**Searching crystals that contain rhodium for a set density**

Among 9 crystals that contain rhodium, the aim was a density of 9.527 g/cm³ to within 0.090 g/cm³. Each candidate was calculated in turn with LDA in the unnamed code. Each candidate's mean atomic mass, known beforehand, is listed here.

| candidate | mean atomic mass (u) |
|---|---|
| Al8Co3Ni4Rh (P4/mmm) | 45.65 |
| MnInNiRh (Pmmm) | 82.84 |
| ScRh (CsCl type) | 73.93 |
| MnZnNiRh (Pmmm) | 70.48 |
| Ti2TaPt3Rh6 (Pmm2) | 123.28 |
| YRh (CsCl type) | 95.91 |
| MnGaNiRh (Pmmm) | 71.57 |
| MnAlNiRh (Pmmm) | 60.88 |
| TiRh (CsCl type) | 75.39 |

Among crystals that contain rhodium, earlier results had shown that the density was mostly higher where the mean atomic mass was higher. We used this to pick candidates. For the first candidate, ScRh, the density came out as 7.831 g/cm³. To bring the value up, we picked YRh, with a higher mean atomic mass of 95.91 u, and obtained 8.471 g/cm³. Too low: the next choice was Ti2TaPt3Rh6, whose mean atomic mass was higher at 123.28 u. The result was 14.708 g/cm³. The results from three runs and the search rule narrowed the mean atomic mass of the wanted crystal to between 95.91 u and 123.28 u. No untried candidate fell inside those bounds, so the search ended without a find. The closest value obtained was 8.471 g/cm³, for YRh.